## Finding the biaxial strain in the (001) plane that gives Li5GaTeN2 (P4/mmm) the wanted volume per atom

I am searching for the biaxial strain in the (001) plane that brings the volume per atom of Li5GaTeN2 (P4/mmm) to 15.995 Å³, within 0.030 Å³. Each run is a PET-MAD-S 1.6 calculation in UPET 0.3.1. My runs have to be done at one of -1, -0.5, 0, +0.5 and +1 %.

Run 1 at -1 %: 15.709 Å³.

Result is too low. From physics, stretching a crystal usually gives it more volume. Next I ran 0 %, and it gave 15.989 Å³.

Close enough to 15.995 Å³. Search done.